**Which biaxial strain in the (0001) plane brings NaCNO (R3m) to the wanted volume per atom**

To find the biaxial strain in the (0001) plane at which the volume per atom of NaCNO (R3m) comes to 14.500 Å³ (within 0.030 Å³), I did a series of PBEsol calculations with VASP 6.6.1. Only -1.5, -0.75, 0, +0.75 and +1.5 % are available as settings for these runs.

First I tried −0.75 % and got 14.021 Å³. With the current value too low, and given that stretching a crystal usually gives it more volume, the sensible next step was 0 %. It produced 14.186 Å³. Going by a straight line through the last two points, about +1.43 % should hit the target. The nearest setting, +1.5 %, gave 14.517 Å³. That was close enough, so the search ended after three runs.